Tuning the density of MgZnSn2O6 (R3) by biaxial strain in the (11-20) plane

We seek the biaxial strain in the (11-20) plane for which the density of MgZnSn2O6 (R3) equals 5.88 g/cm³ within 0.01 g/cm³. The calculations are done with PBE using VASP. Calculations could be carried out at 0, +1, +2 and +3 % and at no other settings.

The starting point is 0 %. It gives 5.94 g/cm³.

The result so far is too high. It is known that stretching a crystal usually lowers its density. The next run therefore uses +1 %. It gives 5.87 g/cm³.

The result is within the tolerance. No further runs are needed.